Using PBE in Quantum ESPRESSO, the minimum direct gap of AlGaInN3 (Cm) is calculated at several values of the strain along [100] under uniaxial stress until it comes to 1.107 eV, within 0.008 eV. Possible runs are restricted to the settings 0, +1, +2 and +3 %.

Run 1 is at +3 %. It gives 1.007 eV.
Next run: +2 %, which gives 1.059 eV. It was chosen because the first run used a setting at one end of the range and gave too low a value, so all remaining candidates lie on one side.
Drawing a straight line through the last two points puts the target near +1.1 %. We run at +1 %, the closest setting, and get 1.109 eV.
With this, the target 1.107 eV is met within the tolerance. The search is complete.